Goal: find among 14 crystals that contain lanthanum one with a volume per atom of 16.458 Å³ within 0.600 Å³. Candidates are calculated one after another using r2SCAN in VASP.

The table lists the mean atomic mass of all candidates, known beforehand.

```
candidate	structure	mean atomic mass (u)
LaZn3Pb2	P6/mmm	124.9
La2H2C	I-4m2	58.4
La2YAlO6	P3m1	49.0
LaLuAl2O6	P-3m1	46.4
LaScAl2O6	P-3m1	33.4
La2ScRuO6	I4/m	52.0
LaB2C2	P4/mbm	36.9
LaTe	NiAs type	133.3
LaNi2Si2	I4/mmm	62.5
Ba2LaNbO6	P4/mmm	60.2
La2ScAl3O9	P-3m1	36.5
LaZnSbO	P4/nmm	85.5
LaGa5Ir	P4/mmm	97.1
LaPd2Sb2	P4/nmm	119.1
```

Among crystals that contain lanthanum, a higher mean atomic mass mostly goes with a larger volume per atom. This is known from earlier results. The search uses it to pick candidates.

The search starts with La2ScRuO6, which gives 12.776 Å³. That is too low. Next comes a crystal with a higher mean atomic mass: LaNi2Si2, at 62.5 u. It gives 16.246 Å³. This is the crystal the search was for. The search ends.